At which biaxial strain in the (001) plane does the strain normal to the plane of YAlGa2N4 (Pm) come to 1.447 %, to within 0.100 %? This question is addressed through PET-OMAD-S calculations carried out in UPET. Only the settings -1.6, -0.8, +0.8 and +1.6 % are open to calculation in the present work.

The initial run was made at +1.6 % and produced -1.345 %. It is established that a crystal that is stretched in a plane usually gets thinner across it. Given that the value so far is too low, the next setting to examine is -0.8 %, and its result is 0.649 %. A straight line through the last two runs reaches the target at about -1.76 %. The nearest available setting is -1.6 %, which gave 1.444 %. This value agrees with the target of 1.447 % within the tolerance, and the search ends here.

All of the runs discussed in this section are collected below in chronological order.

| strain (%) | normal strain (%) |
|---|---|
| 1.6 | -1.345 |
| -0.8 | 0.649 |
| -1.6 | 1.444 |